Using r2SCAN in VASP, we vary the pressure for BaS (rock salt) until its mean nearest-neighbour distance comes to 3.17 Å, within 0.01 Å. The set of possible settings is limited to 0, 1, 2 and 3 GPa.

The first run, at 0 GPa, gives 3.21 Å.

So far the result is too high, and pressure usually brings the atoms closer together. That points to 2 GPa as the next setting. It gives 3.17 Å. That is close enough to the target of 3.17 Å, and the search stops.